Which of 9 crystals that contain aluminium has a formation energy of -0.83 eV/atom, within 0.03 eV/atom? The candidates are calculated one by one with r2SCAN+rVV10 in VASP.

Values of the volume per atom, known from earlier calculations, are tabulated below for all candidates.

| candidate | structure | volume per atom (Å³) |
|---|---|---|
| AlIr7 | Fm-3m | 14.11 |
| ZrTiAl6 | I4mm | 16.30 |
| AlBN2 | Pmma | 11.57 |
| AlAuTe2 | P-3m1 | 24.26 |
| YScAl2N4 | Pmmm | 10.99 |
| Al2PN | R3m | 14.91 |
| Al2AsP | Pmn2_1 | 21.52 |
| ThAl2 | P6/mmm | 23.28 |
| Al3SbAs2 | P3m1 | 24.83 |

For crystals that contain aluminium, earlier results indicate that the formation energy is mostly higher where the volume per atom is larger. The choice of the next candidate follows this.

For ThAl2, the first candidate, the calculated formation energy is -0.50 eV/atom. As the value exceeds the target, the next candidate is chosen with a smaller volume per atom. This is Al2AsP (21.52 Å³), which yields -0.66 eV/atom. With the value too high, Al2PN is chosen next for its smaller volume per atom of 14.91 Å³. Its result is -0.85 eV/atom. The search is complete, since this crystal meets the target, -0.83 eV/atom.